Adjusting strain along [100] under uniaxial stress to reach a target volume per atom for TiTa (Cmmm)

The aim is to find the strain along [100] under uniaxial stress at which the volume per atom of TiTa (Cmmm) reaches 17.10 Å³, within 0.01 Å³. This is determined with PBEsol calculations in VASP. Runs are available at -1.5, 0, +1.5 and +3 % and at no intermediate or further settings.

The first run, at 0 %, gives 17.01 Å³. The result so far is too low. Since stretching a crystal usually gives it more volume, the next run used +1.5 %, which gave 17.06 Å³.

A straight line through the last two runs reaches the target at about +2.7 %. The nearest available setting is +3 %, which gives 17.10 Å³. The result is within the tolerance, which ends the search. In total, three runs were needed.